The task: among 13 crystals that contain antimony, find one with a maximum zone-centre phonon frequency without LO shift of 583.2 cm⁻¹, within 20.0 cm⁻¹. Each candidate is calculated in turn with PBEsol in the unnamed plane-wave code.

The mean nearest-neighbour distance of every candidate is known from earlier calculations. Here they are.

| candidate | structure | mean nearest-neighbour distance (Å) |
|---|---|---|
| TaSbO5 | P2/m | 1.93 |
| BSb | zinc blende | 2.26 |
| AlGaIn2Sb3As | Cm | 2.60 |
| TaSbS2 | P-6m2 | 2.53 |
| Ta2NbSbO10 | Pmm2 | 1.93 |
| SrYbMg4Sb4 | P2/m | 2.92 |
| Al5Sb3As2 | Imm2 | 2.53 |
| AlGa2SbAs2 | Imm2 | 2.50 |
| InAlSb2 | P3m1 | 2.72 |
| In6SbP5 | P3m1 | 2.57 |
| GaSb | wurtzite | 2.64 |
| AlInBSb3 | Cm | 2.44 |
| Al4Sb3As | R3m | 2.58 |

Among crystals that contain antimony, a larger mean nearest-neighbour distance mostly goes with a lower maximum zone-centre phonon frequency without LO shift. Earlier results show this. We use it to pick the next candidate.

Candidate one is GaSb. Its calculated maximum zone-centre phonon frequency without LO shift is 220.6 cm⁻¹. This falls short. A smaller mean nearest-neighbour distance should help, so BSb is tried. Its mean nearest-neighbour distance is 2.26 Å, its result 594.2 cm⁻¹. The result matches 583.2 cm⁻¹ within the tolerance. The search among the crystals stops here.